Of 11 crystals of three elements, we looked for one with a minimum direct gap of 1.984 eV to within 0.200 eV, calculating the minimum direct gap with TASK in GPAW 26.7.0 for one candidate at a time. Structural relaxation had been done separately, with PBEsol.

Below is the mean atomic mass of each candidate, which was known before the search.

| candidate | mean atomic mass (u) |
|---|---|
| Si5GeN8 (I-4) | 23.2 |
| SrZrO3 (cubic perovskite) | 45.4 |
| ScAl7N8 (P3m1) | 21.6 |
| HfGe5N8 (I-4) | 46.7 |
| TiPdGe (half-Heusler) | 75.6 |
| Si4GePb (Imm2) | 65.4 |
| GaAlAs2 (P-4m2) | 61.6 |
| CdSnAs2 (I-42d) | 95.2 |
| AlIn2P3 (P3m1) | 58.3 |
| LiNbS2 (P6_3/mmc) | 41.0 |
| HfPbO3 (cubic perovskite) | 86.7 |

Among crystals of three elements, earlier results had shown that the minimum direct gap was mostly smaller where the mean atomic mass was higher. We used this to pick candidates.

We started with AlIn2P3, which gave 2.522 eV. This was too high, so the next candidate had a higher mean atomic mass: Si4GePb, at 65.4 u. It gave 0.434 eV. A straight line through the last two results put the target at a mean atomic mass of about 60.1 u. Of those left, GaAlAs2 came nearest, at 61.6 u, and gave 2.178 eV. This was the crystal being looked for, and the search ended there.